The aim is to identify which of 11 crystals of four elements has an elastic constant C13 of 23 GPa, within 1 GPa. The elastic constant C13 is calculated for one candidate at a time, using PBE in Quantum ESPRESSO. The following table gives the mean nearest-neighbour distance of each candidate, taken from previous calculations.

```
candidate          mean nearest-neighbour distance (Å)
HfTiCN (P4/mmm)                                   2.22
BaSrSO (P4/mmm)                                   2.89
KPb2PCl2 (P-6m2)                                  3.05
MgZn2CdTe4 (P3m1)                                 2.74
Ca2Zn2SeS3 (P3m1)                                 2.51
AlInCu2S4 (P-3m1)                                 2.24
Cd3HgSeS3 (P3m1)                                  2.59
Al4SbAsP2 (R3m)                                   2.44
NaLaBiI (P4/mmm)                                  3.29
LaZnPO (P4/nmm)                                   2.44
NaLaPI (P4/mmm)                                   3.02
```

Previous calculations on crystals of four elements show a tendency for the elastic constant C13 to be lower when the mean nearest-neighbour distance is larger. This tendency informs the choice of the next candidate.

The first candidate is Cd3HgSeS3, whose elastic constant C13 comes out as 35 GPa. As the result is too high, a candidate with a larger mean nearest-neighbour distance is taken next. For MgZn2CdTe4 (2.74 Å), the calculation gives 24 GPa. This crystal meets the criterion, and no further candidates need to be examined.